The density of states near the Fermi level of crystals that contain titanium: a targeted search

Among 13 crystals that contain titanium, a crystal is sought whose density of states near the Fermi level equals 0.39 states/eV per atom to within 0.04 states/eV per atom. Candidates are calculated one after the other with PBE in VASP 6.6.1.

Earlier calculations provide the volume per atom for each candidate, as given in the following table.

<table>
<tr><th>candidate</th><th>volume per atom (Å³)</th></tr>
<tr><td>Ti3AlB (Pm-3m)</td><td>15.56</td></tr>
<tr><td>TiNi (P4/nmm)</td><td>13.72</td></tr>
<tr><td>TiVGe2 (Cmmm)</td><td>15.37</td></tr>
<tr><td>Hf2TiMoN4 (P4mm)</td><td>10.91</td></tr>
<tr><td>Hf2TiRuN4 (Pmmm)</td><td>10.84</td></tr>
<tr><td>TiTaMo2 (P4/mmm)</td><td>16.39</td></tr>
<tr><td>TiTaMo2 (Heusler)</td><td>16.39</td></tr>
<tr><td>Ti2TaMoSi4 (Pmm2)</td><td>15.14</td></tr>
<tr><td>Ba2TiNbO6 (P4/mmm)</td><td>13.63</td></tr>
<tr><td>HfTiNb2Si4 (Pmmm)</td><td>16.05</td></tr>
<tr><td>Hf2TiCrN4 (P2/m)</td><td>10.45</td></tr>
<tr><td>LaLuTi2O6 (P4/mmm)</td><td>11.92</td></tr>
<tr><td>Ti2WMoC4 (C2/m)</td><td>10.26</td></tr>
</table>

In earlier results for crystals that contain titanium, the volume per atom and the density of states near the Fermi level mostly rise together: a larger volume per atom goes with a higher density of states near the Fermi level. This is used to select candidates. For TiTaMo2 (Heusler), the first candidate, the calculated density of states near the Fermi level is 1.22 states/eV per atom. With the value too high, Hf2TiRuN4 is chosen next for its smaller volume per atom of 10.84 Å³. Its result is 0.48 states/eV per atom. Since the value is too high, a candidate with a smaller volume per atom follows, namely Ti2WMoC4 with 10.26 Å³. The calculation gives 0.34 states/eV per atom. A straight line through the last two results puts the target at a volume per atom of about 10.47 Å³. Hf2TiCrN4 comes nearest among those left, at 10.45 Å³. It gives 0.41 states/eV per atom. The result matches the target of 0.39 states/eV per atom, so this is the crystal that was looked for.